### Screening crystals of three elements for a chosen entropy at 298 K

Which of 11 crystals of three elements has an entropy at 298 K of 34.88 J/(K·mol of atoms), within 1.00 J/(K·mol of atoms)? The entropy at 298 K is calculated with PET-OMAD-S in UPET, one candidate at a time.

Earlier calculations give the volume per atom of each candidate:

```
candidate,structure,volume per atom (Å³)
CaNi2As2,I4/mmm,16.1
ScZrN2,P4/mmm,11.4
Sc2BiSb,P4/mmm,25.3
LuNiSb,half-Heusler,19.9
Nb6SnSb,Pm-3,18.1
Pb3TeSe2,P-3m1,30.0
ZrTi2B6,R-3m,9.0
TiNb2B6,R-3m,8.9
GaIn3P4,P-43m,24.0
Sr2BrN,R-3m,23.7
LuY2B6,R-3m,11.5
```

Earlier results for crystals of three elements show that those with a larger volume per atom mostly have a higher entropy at 298 K. This guides the choice. First comes LuY2B6, which gives 16.67 J/(K·mol of atoms). The value is too low, so LuNiSb is tried next for its larger volume per atom of 19.9 Å³. It gives 37.44 J/(K·mol of atoms). A linear estimate from the last two results points to a volume per atom of about 18.9 Å³. The nearest remaining candidate is Nb6SnSb, at 18.1 Å³, which gives 34.31 J/(K·mol of atoms). This crystal is the one looked for, found after three runs.